Which of 11 crystals of two elements has a density of 5.77 g/cm³, within 0.30 g/cm³? To find out, the density is calculated with PBE in VASP for one candidate at a time. Already available for all candidates is the mean atomic mass, listed in the following table.

\begin{tabular}{lrr}
\hline
candidate & structure & mean atomic mass (u) \\
\hline
Sn4Se & Fd-3m & 110.8 \\
Er4Br & I4/mmm & 149.8 \\
NaRu & zinc blende & 62.0 \\
Cd3Te2 & R32 & 118.5 \\
BeN & R3m & 11.5 \\
Ru3B & Pm-3n & 78.5 \\
PdGe & P4/nmm & 89.5 \\
PbO3 & Cu3Au type & 63.8 \\
In2S & R3m & 87.2 \\
CaO & Fd-3m & 28.0 \\
SiB5 & C2/m & 13.7 \\
\hline
\end{tabular}

For crystals of two elements, earlier results link a higher mean atomic mass to a higher density in most cases. The choice of the next candidate follows this rule.

A first calculation, for Er4Br, yields a density of 7.61 g/cm³. This is too high, so a crystal with a lower mean atomic mass comes next: Cd3Te2, with 118.5 u. It gives 6.04 g/cm³. This crystal is the one sought, and the search ends after two runs.